The aim was to find, among 10 crystals of space group P-6m2 that contain iridium, a crystal with a mean nearest-neighbour distance of 2.4863 Å within 0.0060 Å. Calculations used PBEsol in VASP, one candidate after another.

For each candidate, the table gives the known mean atomic mass.

\begin{tabular}{lr}
\hline
candidate & mean atomic mass (u) \\
\hline
IrRu7 & 112 \\
Co2NiIr & 92 \\
Co7Ir & 76 \\
GaIr2Bi & 166 \\
Ga6CuIr & 84 \\
PtIr & 194 \\
NiIr3 & 159 \\
Al6CuIr & 52 \\
GaIr2Sb & 144 \\
GaIr2As & 132 \\
\hline
\end{tabular}

We guided the choice by a trend seen in earlier results for crystals of space group P-6m2 that contain iridium. Those with a higher mean atomic mass mostly show a larger mean nearest-neighbour distance. We began with GaIr2Bi, which gives 2.6174 Å. To lower the result, we chose Ga6CuIr, whose mean atomic mass is lower (84 u). This gives 2.5317 Å. The result exceeds the target. Al6CuIr, with its lower mean atomic mass of 52 u, gives 2.4860 Å. This crystal meets the target of 2.4863 Å, and the search ends.